# A search among films that contain lanthanum for a specified band gap

Among 10 films that contain lanthanum, a crystal with a band gap of 2.524 eV, within 0.100 eV, is sought. The candidates are calculated individually with PBEsol in Quantum ESPRESSO.

Previous calculations give the following mean nearest-neighbour distances for the candidates.

| candidate | crystal structure | film | mean nearest-neighbour distance (Å) |
|---|---|---|---|
| LaMnSi2(001) | Cmcm | 8.0 Å | 2.51 |
| La3Mg(111) | Cu3Au type | 14.5 Å | 3.46 |
| LaBi(001) | rock salt | 16.4 Å | 3.24 |
| LaAgO2(11-20) | R-3m | 7.6 Å | 2.08 |
| LaYV2O8(100) | I-4m2 | 10.9 Å | 1.81 |
| KLaC2O6(010) | C2/m | 7.6 Å | 1.53 |
| LaOF(11-20) | R-3m | 4.0 Å | 2.28 |
| La2BiN(100) | P4/nmm | 9.5 Å | 2.51 |
| La2MgTiO6(11-20) | R-3 | 5.6 Å | 1.99 |
| La5Zn2Al3Ge5(110) | – | 8 Å, Zn at the surface | 2.67 |

Earlier results for films that contain lanthanum show that those with a larger mean nearest-neighbour distance mostly have a smaller band gap. This relation guides the choice of the next candidate. For the first candidate, LaYV2O8(100), the band gap comes out as 2.801 eV. The value lies above the target. Moving to a larger mean nearest-neighbour distance, the next choice is La2MgTiO6(11-20) (mean nearest-neighbour distance: 1.99 Å), with the result 3.459 eV. For La2MgTiO6(11-20), the result departs from the target despite the trend, which indicates that factors other than mean nearest-neighbour distance play a part. The search goes on. Being too high, the last result points to a larger mean nearest-neighbour distance. LaMnSi2(001), with 2.51 Å, is calculated next and gives 0.000 eV. A linear estimate places the target at a mean nearest-neighbour distance of about 2.13 Å. The closest remaining choice, LaAgO2(11-20) with 2.08 Å, returns 2.518 eV. With this result inside the tolerance, the crystal is identified and the search stops.